Here we search for the shear strain between [001] and [010] that brings the mean nearest-neighbour distance of Ti5CN4 (C2/m) to 2.1197 Å within 0.0004 Å, using PET-OMat-S in UPET. Only 0, +0.75, +1.5 and +2.25 % can be chosen as settings for a run.

We start at +2.25 % and obtain 2.1109 Å. The first run used a setting at one end of the range, and its value came out too low. That leaves only settings on one side, so the next run uses +1.5 %, which gives 2.1145 Å.

The linear estimate from the two latest results is about +0.42 %. The closest setting to that is +0.75 %, which gives 2.1173 Å. From the last two runs, a straight line suggests +0.11 %. We take the nearest available setting, 0 %, and obtain 2.1195 Å. This matches the target of 2.1197 Å within the tolerance, so the search stops after four runs.